The question is at which strain along [010] under uniaxial stress the transverse strain of GeSnO4 (Cmmm) reaches -0.073 %, within 0.010 %. Calculations with PBE in VASP are used to answer it. Calculations are available only at -1.5, -0.75, +0.75 and +1.5 %.

Starting at -1.5 %, the calculation returns 0.129 %.
Because a crystal that is stretched in one direction usually shrinks across it, the search can respond to a value that is too high in a definite way. It continues with -0.75 %. That run gives 0.061 %.
Fitting a straight line through the last two runs suggests about +0.73 %. At +0.75 %, the nearest available setting, the value is -0.054 %.
The direction was correct, but the step was too short. The search continues at +1.5 %, which yields -0.103 %.
The settings +0.75 % and +1.5 % are neighbours, and their results enclose the target of -0.073 %. Both fall outside the tolerance. Of the two, +0.75 % is closer, with -0.054 %. The target would be reached at about +1.04 % on a straight line between them.